## Which of the crystals of three elements comes closest to the wanted effective electron mass

Which of 13 crystals of three elements has an effective electron mass of 0.29 mₑ, within 0.01 mₑ? To find out, we calculate the effective electron mass for one candidate after another with PBE+D3(BJ) in CP2K 2026.2. The geometries were taken from an earlier relaxation with PBEsol. Earlier calculations already give the minimum direct gap of each candidate, as listed in the table below.

| candidate | structure | minimum direct gap (eV) |
|---|---|---|
| AlGaSe3 | Cm | 0.94 |
| AlGaO3 | Cm | 3.29 |
| AlInO3 | C2/m | 2.62 |
| Li5AsO | F-43m | 0.42 |
| Si3Ge3N8 | P-6 | 3.45 |
| SiGe5N8 | F-43m | 1.98 |
| Mg2P2O7 | C2/m | 5.71 |
| Mg2AsI | R3m | 0.70 |
| MgAl2O4 | spinel | 5.26 |
| Ga2InN3 | R3 | 0.86 |
| SnSiO4 | P2 | 2.20 |
| CdZnS2 | Pm | 1.38 |
| TlCu7O4 | C2/m | 0.49 |

To pick candidates, we rely on what earlier results for crystals of three elements show: those with a larger minimum direct gap mostly also have a larger effective electron mass. For Mg2P2O7, the first candidate, the calculation yields 0.46 mₑ. That is too high, so a crystal with a smaller minimum direct gap is next: AlGaO3, whose minimum direct gap is 3.29 eV. It gives 0.32 mₑ. Drawing a straight line through the two latest results suggests a minimum direct gap of roughly 2.77 eV. The closest remaining crystal is AlInO3, at 2.62 eV, which yields 0.29 mₑ. With this result the search is complete, as this crystal is the one we set out to find.